# Finding the biaxial strain in the (0001) plane that gives Y2Sc3N5 (R-3m) a chosen mean nearest-neighbour distance

We look for the biaxial strain in the (0001) plane at which Y2Sc3N5 (R-3m) has a mean nearest-neighbour distance of 2.277 Å. A result within 0.003 Å of this counts as a match. All runs use PET-OMat-S in UPET. To answer this, we work with a short list of settings: -4.5, -3, -1.5 and 0 %. No other settings can be used for the runs.

As a starting point we choose 0 %, and the calculation gives 2.330 Å. At this point the result is too high. Here a basic fact helps us: stretching a crystal usually moves its atoms apart. Following it, we choose -1.5 % for the next run and obtain 2.311 Å. A straight line through the last two runs reaches the target at about -4.2 %. The nearest setting available is -4.5 %, and it gives 2.275 Å. This is close enough to the target of 2.277 Å, so the search ends after three runs.